## InSe (single layer): adjusting share of In replaced by Ga to reach a prescribed band gap

This search seeks the share of In replaced by Ga for which InSe (single layer) has a band gap of 2.073 eV, with a tolerance of 0.030 eV. Each run is a revPBE calculation performed in SIESTA 5.4.2. The crystal structures used in these calculations had previously been relaxed with PBEsol. Within this study, a crystal can be evaluated at 0, 16.7, 50, 83.3 and 100 % only.

A first calculation is made at 100 % and returns 2.423 eV. The first run lay at the limit of the available settings, and its value is too high. Of the settings left, 50 % is taken next. The result is 2.091 eV. This agrees with the target of 2.073 eV within the tolerance, and the search ends after two runs.